**Which biaxial strain in the (010) plane gives PtIr7 (Cmmm) the wanted volume per atom**

Target: a volume per atom of 14.8 Å³ ± 0.1 Å³ for PtIr7 (Cmmm), by adjusting the biaxial strain in the (010) plane. Calculations: r2SCAN, VASP 6.6.1. Settings available for runs: -2.4, -1.2, 0, +1.2 and +2.4 %. Intermediate values are not covered.

At 0 %, the calculation gives 14.4 Å³. The current result is too low, and stretching a crystal usually gives it more volume. The search therefore moves to +1.2 % and obtains 14.6 Å³. From a linear estimate the target lies at about +2.4 %. Running at the nearest setting, +2.4 %, yields 14.8 Å³. This matches the target of 14.8 Å³ within tolerance. The search stops after three runs.